Matching a required band gap within crystals that contain tellurium

The task is to find, among 10 crystals that contain tellurium, one whose band gap is 2.1 eV within 0.1 eV. The band gap comes from revPBE+D3(BJ) calculations in GPAW 26.7.0, run for one candidate at a time. These runs start from structures that had already been relaxed with PBEsol. Every candidate has a known mean atomic mass, shown in the following table.

```
candidate       structure  mean atomic mass (u)
ZnCd2TeS2              Cm                    80
ZnCd2TeSe2             Cm                    96
ZnHgPbTe3            Imm2                   143
Be4TeO7             F-43m                    23
K4TeO5                P-1                    36
Zn4Cd8Te4SeS7          P1                    82
Ag2Bi2TeSCl4         Amm2                    94
ZnHgSnTe3            Imm2                   128
Na4TeO5               P-1                    30
Zn4Cd8Te4Se3S5         P1                    86
```

In earlier results for crystals that contain tellurium, the mean atomic mass and the band gap mostly move in opposite directions. A higher mean atomic mass therefore points to a smaller band gap, and that guides the choice.

The first candidate is Ag2Bi2TeSCl4, with a band gap of 1.4 eV.

The last result lies below the target. Going to a lower mean atomic mass, the choice is K4TeO5 with 36 u, giving 2.1 eV.

That result is within the tolerance of the target, so this is the crystal the search was after.